The question was which of 12 crystals of four elements would give a maximum zone-centre phonon frequency without LO shift of 158.06 cm⁻¹, with a tolerance of 20.00 cm⁻¹. Candidates were calculated one after the other with PBE in VASP 6.6.1.

The mean atomic mass of each candidate was already known and is listed below.

```
candidate	mean atomic mass (u)
InBSbP (P3m1)	69.6
KLaCr2O6 (P4/mmm)	37.8
Y2Pt2SbAs (R3m)	127.4
AlGaIn2O6 (Cm)	42.2
MgZn2SeS2 (I-4m2)	49.7
Cs2RbYCl6 (Fm-3m)	65.3
NaBiTeSe (R3m)	109.6
YAlIn2N4 (Cm)	50.2
CaHgPbSe3 (P-6)	114.1
Y2ZrCdO6 (P2_1/c)	47.7
NaLiSc2Te4 (P4/mmm)	78.8
LiNiIO6 (P312)	32.1
```

Earlier results for crystals of four elements showed that those with a higher mean atomic mass mostly had a lower maximum zone-centre phonon frequency without LO shift, and this guided the choice of candidates.

The search began with LiNiIO6. Its maximum zone-centre phonon frequency without LO shift was calculated as 660.19 cm⁻¹. Because the last result was too high, NaBiTeSe, with a higher mean atomic mass of 109.6 u, was calculated next and gave 146.58 cm⁻¹. This was the crystal we had been looking for, and the search ended there.